# Cu3Ag3Sn2 (R3m): pressure required for a given mean nearest-neighbour distance

The pressure is sought at which Cu3Ag3Sn2 (R3m) has a mean nearest-neighbour distance of 2.7127 Å (tolerance 0.0030 Å). Runs are done with PET-OMat-S in UPET 0.3.1. Runs can only be made at the following settings: 0, 1.5, 3, 4.5 and 6 GPa.

The initial calculation is made at 0 GPa and returns 2.7531 Å. The result so far is too high, and pressure usually brings the atoms closer together. On that basis the search continues with 3 GPa, which returns 2.7260 Å. A straight line through the last two runs reaches the target at about 4.5 GPa. The nearest available setting, 4.5 GPa, gives 2.7139 Å. This is within tolerance of the target, and the search ends.